**Finding a target density of states near the Fermi level within crystals of space group I4/mmm that contain ruthenium**

Which of 10 crystals of space group I4/mmm that contain ruthenium has a density of states near the Fermi level of 0.27 states/eV per atom, within 0.02 states/eV per atom? The density of states near the Fermi level is calculated for one candidate at a time with LDA in FLEUR MaX-R8.1. The geometries were taken from a preceding relaxation with PBEsol. As a guide, the known values of the mean atomic mass are listed below for each candidate.

| candidate | mean atomic mass (u) |
|---|---|
| Al3Ru2 | 56.62 |
| Hf2Ru3N5 | 73.02 |
| LuRu2Si2 | 86.66 |
| YRu2Si2 | 69.44 |
| GdRu2Ge2 | 100.93 |
| Ir2RuSi6 | 72.67 |
| GdRu2Pb2 | 154.76 |
| LaRu2Si2 | 79.44 |
| Ru3W2 | 134.18 |
| GdRu2Si2 | 83.11 |

In crystals of space group I4/mmm that contain ruthenium, as earlier results show, those with a higher mean atomic mass mostly also have a higher density of states near the Fermi level. The search is directed accordingly.

Starting with Hf2Ru3N5, we obtain a density of states near the Fermi level of 0.83 states/eV per atom. This is too high, so a crystal with a lower mean atomic mass comes next: YRu2Si2, whose mean atomic mass is 69.44 u. It gives 0.51 states/eV per atom. Since the result is too high, the next candidate should have a lower mean atomic mass. We choose Al3Ru2, with 56.62 u, and obtain 0.28 states/eV per atom. This value agrees with the target of 0.27 states/eV per atom within the tolerance, so this crystal is the one looked for.